For AlGa3In2N6 (P3m1), we search for the biaxial strain in the (11-20) plane that brings the density to 5.933 g/cm³, allowing a deviation of 0.010 g/cm³. All runs use PBE in VASP. Only the following settings are available for runs: -1.6, -0.8, 0, +0.8 and +1.6 %.

We begin at 0 % and obtain 5.868 g/cm³.

At this stage the value is too low. Physics helps with the next step: stretching a crystal usually lowers its density. We therefore choose -0.8 %, which gives 5.928 g/cm³.

The value falls within the tolerance, so no further runs are needed. In all, the search took two runs.